Looking through crystals of space group P-6m2 for the right density

Which of 13 crystals of space group P-6m2 has a density of 10.2 g/cm³, to within 0.4 g/cm³? We calculate the density for one candidate at a time, using PBEsol in Quantum ESPRESSO.

We can make use of the mean atomic mass, which is known for every candidate and given in this table.

| candidate | mean atomic mass (u) |
|---|---|
| K10BrN3 | 36.6 |
| ZrHfWC | 116.4 |
| HfNb3N4 | 64.2 |
| Hf6AlSiC4 | 97.8 |
| TaCo6W | 89.8 |
| Ta2Nb3N5 | 71.1 |
| Cu6SeC | 59.0 |
| TaCrN2 | 65.2 |
| ScAl2P3 | 32.0 |
| Al3Ni | 34.9 |
| Mg3SeS2 | 36.0 |
| KSr2AsBr2 | 74.8 |
| Pt4SiGe | 146.8 |

Earlier results for crystals of space group P-6m2 show that those with a higher mean atomic mass mostly have a higher density. We use this to guide our choice.

We begin with Ta2Nb3N5, which gives a density of 11.1 g/cm³. That is too high, so we pick a crystal with a lower mean atomic mass: HfNb3N4, whose mean atomic mass is 64.2 u. It gives 10.0 g/cm³. This is close enough, so this crystal is our answer after two runs.